At which pressure does the density of W2Si3Ge (Imma) come to 10.41 g/cm³, within 0.01 g/cm³? Calculations with PBE in GPAW 26.7.0 answer the question. The data set contains runs at 0, 1.5, 3 and 6 GPa only.

Starting at 0 GPa, the calculation gives 10.27 g/cm³. The current value is too low, and pressure raises the density. The search therefore continues with 3 GPa, where it finds 10.42 g/cm³. That matches the target of 10.41 g/cm³ within the tolerance, and the search ends after two runs.